Which of 11 crystals of space group P4/mmm has an elastic constant C13 of 93.9 GPa, within 3.0 GPa? The elastic constant C13 is calculated with rigid-ion Morse in LAMMPS 22 Jul 2025, one candidate at a time. Earlier calculations give the volume per atom of each candidate:

| candidate | volume per atom (Å³) |
|---|---|
| Ba2ZrSnO6 | 14.4 |
| BaCaGe2O6 | 11.3 |
| Sr3Zr2SnO9 | 14.1 |
| Ba2ZrTiO6 | 13.8 |
| Ba4Zr3SnO12 | 14.6 |
| Ba4CaSn5O15 | 13.8 |
| SrCaGe2O6 | 10.9 |
| CaTiAl2O6 | 10.0 |
| Ba2CaSn3O9 | 13.7 |
| BaCaZr2O6 | 14.4 |
| BaSrTi2O6 | 12.4 |

The choice is guided by earlier results for crystals of space group P4/mmm: where the volume per atom is larger, the elastic constant C13 is mostly lower.

Starting with Ba2ZrSnO6 gives 89.9 GPa. That is too low, so the next candidate has a smaller volume per atom: Sr3Zr2SnO9, at 14.1 Å³. It gives 77.4 GPa. Contrary to the guide, Sr3Zr2SnO9 moves the result away from the target. Other factors besides the volume per atom matter here. The search continues. Since the value is too low, Ba2CaSn3O9 is tried next for its smaller volume per atom of 13.7 Å³. It gives 92.2 GPa. That matches 93.9 GPa within the tolerance. The search stops after three runs.